# Which of the crystals that contain magnesium has the required band gap

Given 10 crystals that contain magnesium, we look for one whose band gap equals 6.195 eV within 0.200 eV, calculating candidates one by one with HSE06@PBE in GPAW. Before the calculations, each structure was relaxed using PBE. The mean atomic mass is already known for each candidate:

| candidate | mean atomic mass (u) |
|---|---|
| Mg5ZnSe6 (Cmmm) | 55.1 |
| MgTeO (R3) | 56.0 |
| MgSeO (R3) | 39.8 |
| MgZn2CdS4 (Pm) | 49.5 |
| Mg2Hg4SeS5 (P3m1) | 90.9 |
| MgSiO3 (C2/c) | 20.1 |
| BaLi2MgP2O8 (P-3) | 26.1 |
| Mg2Zn2Cd2S5O (Cm) | 48.4 |
| Ca2Li2Mg2O5 (P-3m1) | 20.2 |
| Mg2GeSnN4 (Pc) | 37.0 |

Earlier results for crystals that contain magnesium show that those with a higher mean atomic mass mostly have a smaller band gap. This guides the choice of the next candidate.

1. The first candidate is Mg5ZnSe6. Its band gap comes out as 1.383 eV.
2. The result falls short of the target. We therefore choose Ca2Li2Mg2O5, whose mean atomic mass is lower (20.2 u), and obtain 6.048 eV.

This is the required crystal. The search took two runs.